Here we search for the biaxial strain in the (001) plane that gives SrTi2PbO6 (P4/mmm) a mean nearest-neighbour distance of 2.121 Å, to within 0.002 Å. The calculations are done with PBE, using the unnamed plane-wave code. The settings available to us are limited to -2.4, -1.2, 0, +1.2 and +2.4 %, so the search has to stay within these values.

The search starts at 0 %, where the result is 2.134 Å.

Let us use what we know from physics. The current value is too high, and stretching a crystal usually moves its atoms apart. That points us toward −2.4 %, and the calculation gives 2.105 Å.

If we draw a straight line through the last two results, it meets the target at roughly −1.1 %. We take the closest available setting, −1.2 %, and get 2.122 Å.

Because this is within the tolerance, the search is finished after three runs.